The question is: what share of Mg replaced by Zn brings the maximum zone-centre vibration frequency of Mg4SiSnO8 (F-43m) to 777.0 cm⁻¹, to within 1.0 cm⁻¹? The calculations use PBEsol in the unnamed code. For this question, the set of allowed settings is fixed: 0, 25, 50, 75 and 100 %.

At 50 %, the first run gives 763.0 cm⁻¹. The value is below the target. With only one run we cannot tell which way to move, so we try 0 %. The result is 777.4 cm⁻¹. This is within the tolerance, so the search ends.